Looking through crystals of space group P2/m for a given formation energy

The question is which of 11 crystals of space group P2/m has a formation energy of -0.375 eV/atom, within 0.060 eV/atom. I calculated the formation energy for one candidate at a time, with MACE-MPA-0+D3(BJ) in MACE. Below is the mean atomic mass of each candidate, known before the search.

| candidate | mean atomic mass (u) |
|---|---|
| AgBiH4O4 | 38.49 |
| As4Te4SeS | 92.11 |
| InAgI4 | 121.71 |
| Bi4Te4SeS | 145.74 |
| Cu7AuO4 | 58.82 |
| AlInCu2O4 | 41.61 |
| ZrHf3S8 | 73.60 |
| HfSnSe2S2 | 86.54 |
| Sb4Te4SeS | 110.85 |
| LiInBi8Te14 | 149.17 |
| BaSrSb4O12 | 50.22 |

Among crystals of space group P2/m, a higher mean atomic mass mostly goes with a higher formation energy. That is what earlier results show. It guided my choice here.

The first candidate is InAgI4. Its formation energy comes out as -0.711 eV/atom. The result is below the target. I moved to a crystal with a higher mean atomic mass, Bi4Te4SeS with 145.74 u. It comes out at -0.340 eV/atom. So this is the crystal that meets -0.375 eV/atom.